Which of 10 films with (001) faces has an electron affinity of 1.1 eV, within 0.2 eV? We compute the electron affinity one candidate at a time with LAK in VASP 6.6.1. The geometries come from an earlier PBEsol relaxation. Earlier calculations give the band gap of each candidate:

```
candidate	crystal structure	film	band gap (eV)
Sr3Zn2S5(001)	–	15 Å, Zn at the surface	0.81
ZrO2(001)	P4_2/mnm	8.1 Å	3.59
Ge2SnO6(001)	C2/c	8.0 Å	1.64
Sr3Cd2S5(001)	–	15 Å, Cd at the surface	1.13
NaAsBrF5(001)	–	8 Å, Br at the surface	3.74
PbTe(001)	rock salt	6.4 Å	1.64
Ge3Sn3S4O8(001)	–	8 Å, S at the surface	1.02
PbS(001)	rock salt	8.8 Å	1.39
LiI(001)	rock salt	8.9 Å	5.13
KSbO2(001)	C2/c	6.9 Å	2.34
```

For films with (001) faces, earlier results mostly pair a larger band gap with a smaller electron affinity, and this guides the search.

1. Starting with PbTe(001), the electron affinity comes out as 2.8 eV.
2. Too high. Next is ZrO2(001), with the larger band gap of 3.59 eV, giving 1.9 eV.
3. Above the target, hence NaAsBrF5(001) next, whose band gap of 3.74 eV is larger. Result: 4.1 eV.
4. With NaAsBrF5(001), the value went the wrong way, which shows that the band gap is not the only factor. We go on. Since the value is too high, we pick LiI(001) with its larger band gap (5.13 eV) and obtain 1.2 eV.

The result is within tolerance, so this is the crystal sought, and the search ends after four runs.